Among 12 crystals that contain aluminium, which one reaches a band gap of 6.10 eV, within 0.10 eV? Calculations with PBE+D3(BJ) in CP2K go through them one at a time. The structures used here had been relaxed beforehand with a different method, PBE. The mean atomic mass of each candidate is already known and is listed below.

\begin{tabular}{lrr}
\hline
candidate & structure & mean atomic mass (u) \\
\hline
Al2B3P5 & R3m & 24 \\
Mg3Al2S6 & Pnnm & 29 \\
Al4GaAs5 & R3m & 55 \\
AlGa6InP8 & Pm & 50 \\
LiAlO2 & R-3m & 16 \\
Al2AsP & R3m & 40 \\
AlGa3In3As7 & R3m & 79 \\
Al3In2Sb4As & R3m & 87 \\
AlGa2P3 & P3m1 & 43 \\
Al3Ga2Sb5 & Cm & 83 \\
AlGaSbN & Pmm2 & 58 \\
MgAl4 & R-3m & 26 \\
\hline
\end{tabular}

Previous results for crystals that contain aluminium point to a simple pattern. Where the mean atomic mass is higher, the band gap is mostly smaller, and the search follows that.

First up is AlGa6InP8, which gives 1.28 eV. That is too low, so a crystal with a lower mean atomic mass is next: LiAlO2, whose mean atomic mass is 16 u. It gives 6.12 eV. The candidate LiAlO2 meets the target with 6.12 eV, after two runs.